We require the biaxial strain in the (0001) plane that brings the mean nearest-neighbour distance of WMoSe2S2 (P-6m2) to 2.4894 Å (tolerance 0.0020 Å). Runs were made with VASP 6.6.1 at the optB86b-vdW level. Calculations can only be run at the following settings: 0, +1.2, +2.4 and +3.6 %.

A first calculation at +1.2 % yields 2.4856 Å.

Because stretching a crystal usually moves its atoms apart, a value that is too low points towards +3.6 %. That setting is run next and yields 2.5029 Å.

The target lies between the results at +1.2 % and +3.6 %, so the next run was at +2.4 %, between them. It gives 2.4942 Å.

No setting meets the tolerance. The target of 2.4894 Å lies between the results for +1.2 % and +2.4 %, which are neighbouring settings, but neither is close enough. The nearer is +1.2 %, at 2.4856 Å. A straight line between the two results reaches the target at about +1.7 %.